Goal: among 11 crystals of space group P-6m2 that contain chlorine, one with a maximum zone-centre phonon frequency without LO shift of 444.2 cm⁻¹, within 20.0 cm⁻¹. I run PET-OMat-S in UPET on the candidates one after the other.

I list the known mean atomic mass of every candidate here:

| candidate | mean atomic mass (u) |
|---|---|
| Rb3BrCl2 | 67.9 |
| Cd2BiCl | 117.3 |
| KBa2PCl2 | 69.3 |
| Y2Mn2N3Cl3 | 43.6 |
| Co4AsC2Cl | 46.3 |
| Zr2NCl | 58.0 |
| Sc2Mn2N3Cl3 | 34.8 |
| KGeAsCl2 | 51.5 |
| K3BrCl2 | 44.7 |
| In3BrCl2 | 82.5 |
| Hf2NCl | 101.6 |

Earlier results for crystals of space group P-6m2 that contain chlorine show that those with a higher mean atomic mass mostly have a lower maximum zone-centre phonon frequency without LO shift. I use this to choose the next candidate.

I started with Co4AsC2Cl and got 530.4 cm⁻¹.

Above target. Next candidate: Zr2NCl, mean atomic mass 58.0 u, which is higher. It gives 456.5 cm⁻¹.

That matches 444.2 cm⁻¹ within tolerance, so I have my crystal.